Finding the biaxial strain in the (010) plane that gives Pb4Te2SeS (Pmm2) a chosen band gap

For Pb4Te2SeS (Pmm2), the question is at which biaxial strain in the (010) plane the band gap reaches 0.76 eV, within 0.01 eV. Calculations with r2SCAN in VASP 6.6.1 answer it one run at a time. Only the following settings can be computed: -1.6, -0.8, 0, +0.8 and +1.6 %.

Starting at 0 %, the calculation returns 0.70 eV. That is too low, and a single run does not show which way to move, so a second run is made at -1.6 %. It gives 0.58 eV. The last two points, joined by a straight line, suggest about +0.80 %. So the next run is at +0.8 %, the nearest setting, with a result of 0.74 eV. Still short of the target, we push on to +1.6 %. The run there yields 0.76 eV. The search ends at +1.6 %, where the result of 0.76 eV meets the target, after four runs.

The table below lists every run described above, in the order in which it was carried out.

```
strain (%)  band gap (eV)
0                    0.70
-1.6                 0.58
0.8                  0.74
1.6                  0.76
```